## Setting the density of Bi3Sb2Te5 (R-3m) by adjusting the strain along [0001] under uniaxial stress

Using PBEsol as run in VASP, calculations are performed for Bi3Sb2Te5 (R-3m) at several values of the strain along [0001] under uniaxial stress until its density lies within 0.01 g/cm³ of 8.00 g/cm³. Runs can be carried out only at -1, 0, +1 and +2 %, so the answer has to be found among these settings.

Starting at -1 %, the calculation returns 8.10 g/cm³. So far the value is too high. Since stretching a crystal usually lowers its density, the next setting should lie on the side that corrects this, and +1 % was chosen. It gave 8.03 g/cm³. The last two runs define a straight line that crosses the target at about +1.9 %. Of the available settings, +2 % is closest, and it yields 8.00 g/cm³. With this result the target of 8.00 g/cm³ is met within the tolerance, and the search ends.